I now ask what strain along [0001] under uniaxial stress brings the c-axis Drude plasma energy of Li (hcp) to 6.914 eV, allowing a tolerance of 0.020 eV. To find out, I carried out a series of r2SCAN calculations in the unnamed code. Calculations are available only at the following settings: -3, -1.5, 0, +1.5 and +3 %.

I started the search at 0 %, where the value comes out as 6.787 eV. The value is below the target, and a single run does not show which way to go. A second calculation at +3 % gives 6.569 eV. On a linear estimate from the last two runs, the target lies at about -1.7 %. The next run was therefore at -1.5 %, which is as close as the settings allow, and it gives 6.909 eV. The result falls within the tolerance, and three runs were enough to reach it.